# Search for a target band gap among crystals that contain indium

We looked for a band gap of 3.186 eV, within 0.090 eV, among 10 crystals that contain indium. One candidate at a time was calculated with SCAN in VASP 6.6.1. Structural relaxation was carried out earlier with a separate method, PBEsol. The table below gives the known mean atomic mass for each candidate.

```
candidate,mean atomic mass (u)
In3As2P (Imm2),87.55
GaIn2Sb3 (Imm2),110.77
Al2GaIn2Sb5 (Cm),96.21
Al5InSb2As4 (Pmm2),66.08
AlInO3 (R32),37.96
Al2GaInS6 (R3),43.09
InCuO2 (R-3m),52.59
GaInSbP (Pm),84.32
AlIn2Sb2P (I-4m2),88.52
Ga3InN4 (Pm),47.50
```

In earlier results for crystals that contain indium, crystals whose mean atomic mass is higher mostly have a smaller band gap. We rely on this trend when selecting candidates.

The first candidate was AlIn2Sb2P, with a band gap of 0.472 eV. With the result below the target, we turned to AlInO3, whose mean atomic mass of 37.96 u is lower. It yielded 3.127 eV. It is therefore the crystal that was looked for. The search required two runs.